The task is to find, among 10 crystals that contain oxygen, a crystal with a band gap of 2.54 eV, give or take 0.10 eV. We compute the candidates one by one with r2SCAN in VASP. Before the calculations, the structures were relaxed with r2SCAN+D3(BJ).

The mean atomic mass of each candidate is already known:

| candidate | structure | mean atomic mass (u) |
|---|---|---|
| As2PH5O10 | P-1 | 19.2 |
| SnO | Pmn2_1 | 67.4 |
| AlPO4 | I-42m | 20.3 |
| ZnCu2SnO4 | P4mm | 46.9 |
| SnO2 | P6_3mc | 50.2 |
| CrO3 | Ama2 | 25.0 |
| RuO4 | C2/c | 33.0 |
| Zn2SO4 | P2/c | 32.4 |
| MgSnO2 | P4mm | 43.8 |
| SnO2 | CdI2 type | 50.2 |

Earlier results for crystals that contain oxygen show that a higher mean atomic mass mostly goes with a smaller band gap. This guides the choice.

We calculate ZnCu2SnO4 first and get 0.00 eV. Since the result is too low, the next candidate has a lower mean atomic mass: AlPO4, at 20.3 u, giving 5.68 eV. From the last two results, a straight line gives about 35.0 u for the mean atomic mass. We take RuO4 (33.0 u) and get 2.58 eV. That is the crystal we were after. The search ends.